Here is how I searched 10 point defects in crystals that contain boron for a substitution energy of 2.22 eV, to within 0.10 eV. Each candidate was calculated separately with PBEsol in the unnamed plane-wave code. From earlier calculations, the change in volume per atom of each candidate is already known:

| candidate | crystal structure | defect | change in volume (%) |
|---|---|---|---|
| SiB3 | Imma | Bi-doped, cell of 64 atoms | 2.13 |
| InAg2BSe4 | I-4 | Ga-doped, cell of 32 atoms | -1.53 |
| AlBN2 | Pmc2_1 | Zn-doped, cell of 64 atoms | 2.02 |
| Sr2MgB2S6 | C2/m | P-doped, cell of 33 atoms | 0.95 |
| MgB2 | P6/mmm | Ga-doped, cell of 72 atoms | 2.08 |
| WB2 | P6_3/mmc | Mn-doped, cell of 48 atoms | -0.93 |
| LiGeBO4 | I-4 | Mg-doped, −1.2% biaxial strain in the (001) plane, cell of 56 atoms | 0.92 |
| RuB2 | Pmmn | Pd-doped, cell of 48 atoms | 0.46 |
| AlIn3B2Sb6 | C222 | Sn-doped, cell of 24 atoms | -0.29 |
| Mg3Ni20B6 | Fm-3m | Co-doped, cell of 29 atoms | 0.04 |

Earlier results for point defects in crystals that contain boron show that those with a larger change in volume per atom mostly have a higher substitution energy, so I used that to guide my choice.

First up was Zn-doped AlBN2, at 3.55 eV. The result exceeded the target, and a candidate with a smaller change in volume per atom was chosen, Pd-doped RuB2 at 0.46 %. This gave 2.24 eV. That makes this the crystal I was after, matching 2.22 eV closely enough.